For BaTiO3 (R3m), the question is which share of Ba replaced by Sr yields a density of 5.5 g/cm³, within 0.1 g/cm³. The answer is sought through MACE-MPA-0 calculations performed with MACE. The runs were restricted to 0, 33.3, 66.7 and 100 %, and no other settings can be evaluated.

The run at 66.7 % returns 5.2 g/cm³. This is too low. As a single run does not show which direction to take, a second run is made at 100 %. It gives 4.9 g/cm³. A straight line through the last two runs reaches the target at about 33 %. The nearest available setting, 33.3 %, gives 5.5 g/cm³. The target is thereby reached within the tolerance, which ends the search after a total of three runs.

The complete record of runs, in the order in which they were made, is as follows.

```
share replaced (%)  density (g/cm³)
66.7                            5.2
100                             4.9
33.3                            5.5
```